### Tuning the density of ScTaC2 (R-3m) by biaxial strain in the (0001) plane

Target: a density of 8.96 g/cm³ for ScTaC2 (R-3m), within 0.02 g/cm³. I vary the biaxial strain in the (0001) plane and calculate with PET-OMAD-S, using UPET 0.3.1. Runs are possible at -0.8, 0, +0.8 and +1.6 % only.

I begin with +1.6 % and get 8.87 g/cm³. So far the result is too low. I know that stretching a crystal usually lowers its density. That points to +0.8 %, and there I got 8.96 g/cm³. That meets the target of 8.96 g/cm³, and I end the search.